Goal: the biaxial strain in the (100) plane where HfTiCN (P4/mmm)'s density comes to 9.62 g/cm³, within 0.01 g/cm³. Calculations are done with SevenNet-l3i5 in SevenNet. We can run the calculation at -2.4, -1.6, -0.8 and 0 % only.

Start at −0.8 %. The result is 9.42 g/cm³. At this point the value is too low. The next setting follows from a known fact: stretching a crystal usually lowers its density. So we take −2.4 %. This gives 9.62 g/cm³. That is close enough. The search took two runs.